## Worked example: searching crystals of space group R3m for a target bulk modulus

We are looking for a bulk modulus of 36 GPa, within 7 GPa, among 12 crystals of space group R3m. The bulk modulus is calculated for one crystal at a time, with PET-OMAD-S in UPET 0.3.1. From earlier calculations we already know the mean nearest-neighbour distance of every candidate:

```
candidate   mean nearest-neighbour distance (Å)
Ga7As3N4                                 2.0599
CsGeCl3                                  2.6823
Al8SbAsP6                                2.3869
Al8AsP7                                  2.3724
In5Sb3As2                                2.7200
ZrTi4Nb3N8                               2.1361
Mg2Zn3TeS4                               2.3850
B5P3N2                                   1.7302
CdSnBiSb                                 2.8152
ZrHfAl4C5                                2.0801
GePb2C                                   2.4124
ScAl2InN4                                2.1313
```

For crystals of space group R3m, earlier results show the mean nearest-neighbour distance and the bulk modulus mostly moving in opposite directions, so a larger mean nearest-neighbour distance suggests a lower bulk modulus. That guides our choice. Our first calculation is for Al8SbAsP6, and it gives a bulk modulus of 76 GPa. Since the result exceeds the target, the next candidate has a larger mean nearest-neighbour distance. This is GePb2C (2.4124 Å), which gives 51 GPa. Too high a result points to a larger mean nearest-neighbour distance, and In5Sb3As2, at 2.7200 Å, is calculated next, yielding 46 GPa. That's above the target. Next is CdSnBiSb, whose mean nearest-neighbour distance is larger at 2.8152 Å, and it gives 37 GPa. So this crystal is the one we were looking for.